Which of 12 crystals of space group Pmm2 has a mean nearest-neighbour distance of 2.4821 Å, within 0.0300 Å? The mean nearest-neighbour distance is calculated for one candidate at a time, with PBEsol in the unnamed plane-wave code. Known values of the mean atomic mass for all candidates:

| candidate | mean atomic mass (u) |
|---|---|
| Hg4Te3S | 152.15 |
| Al3SbAsP | 51.43 |
| Ag3AuPb3Sb | 157.99 |
| MnFeCo2Ni4 | 57.93 |
| ZrHfPb2O6 | 78.01 |
| Ti2VMoSi4 | 44.37 |
| NbWSiGe | 94.37 |
| TaGaCd2As4 | 96.90 |
| NbGe2Sn | 89.22 |
| TiPbBi2O6 | 76.90 |
| BeCdSeS | 58.11 |
| Cs2Sn2Br3Cl3 | 84.93 |

Among crystals of space group Pmm2, earlier results link mean atomic mass and mean nearest-neighbour distance. A higher mean atomic mass mostly means a larger mean nearest-neighbour distance. We pick candidates on that basis.

First candidate: Ag3AuPb3Sb. Result: 2.9026 Å. Too high. Next is TaGaCd2As4, whose mean atomic mass is lower (96.90 u). The result is 2.4831 Å. So this is the crystal we wanted. It meets 2.4821 Å.